We want to know at which strain along [100] under uniaxial stress the minimum direct gap of GaInO3 (Cmc2_1) comes to 2.366 eV, allowing a deviation of 0.006 eV. Calculations with r2SCAN+D4 in VASP give the answer. Note the two steps: the structures were relaxed with r2SCAN+D3(BJ), and the properties were calculated afterwards with a different method. Calculations are available at -1.5, -0.75, 0, +0.75 and +1.5 % and at no other settings.

As a starting point, we take 0 %. The result is 2.305 eV. We are below the target, but one run cannot tell us the direction. A second run at −0.75 % gives 2.335 eV.

Following a straight line through the last two points, the target should lie near −1.53 %. So the next run is at −1.5 %, the closest setting, and gives 2.365 eV. This is within the tolerance, so the search ends after three runs.